# A crystal with a chosen ionisation energy among films with (100) faces

This entry follows a search among 9 films with (100) faces for an ionisation energy of 6.780 eV, to within 0.100 eV. Each candidate was calculated in turn with HSE06 in VASP 6.6.1. Be aware that the structures were not relaxed with the same method. The relaxation was done earlier with PBEsol.

Earlier calculations give the following values of band gap for the candidates.

```
candidate,crystal structure,film,band gap (eV)
Pb2SeS(100),Pmn2_1,6.4 Å,1.1
Ga2InSb3(100),Imm2,4.4 Å,1.7
AlInBAs3(100),Imm2,3.8 Å,1.3
TaBiTe4(100),Pmn2_1,7.7 Å,1.0
YVO4(100),I4_1/amd,10.7 Å,4.3
AlGa4As4P(100),I-4m2,6.0 Å,0.8
Al2O3(100),C2/m,11.5 Å,6.1
Si2Ge(100),C2/m,"5.8 Å, H-capped",2.3
Al5SbAs4(100),I-4m2,8.2 Å,1.4
```

Earlier data on films with (100) faces point the way here. Those with a larger band gap mostly show a higher ionisation energy. A first calculation for AlInBAs3(100) yields an ionisation energy of 4.839 eV. Below the target, so the search turns to a larger band gap. For YVO4(100), with a band gap of 4.3 eV, the result is 8.353 eV. Above the target, so the search turns to a smaller band gap. For Si2Ge(100), with a band gap of 2.3 eV, the result is 5.300 eV. Result: none. Judging by the results so far and the search rule, the band gap of the wanted crystal should be between 2.3 eV and 4.3 eV. No candidate left to try has a band gap in that range. The best result, 5.300 eV, belongs to Si2Ge(100).